Finding the isotropic strain that gives ZnO (wurtzite) a chosen shortest interatomic distance

At what isotropic strain does the shortest interatomic distance of ZnO (wurtzite) reach 1.983 Å, within 0.003 Å? Calculations with PBEsol in the unnamed code answer this. The choice of setting is limited to 0, +0.6, +1.2, +1.8, +2.4 and +3 %.

We start at 0 % and get 1.969 Å. The result is too low, and stretching the lattice lengthens the bonds. So +0.6 % is the next setting. It yields 1.981 Å. This meets the target, 1.983 Å, within the tolerance. The search took two runs.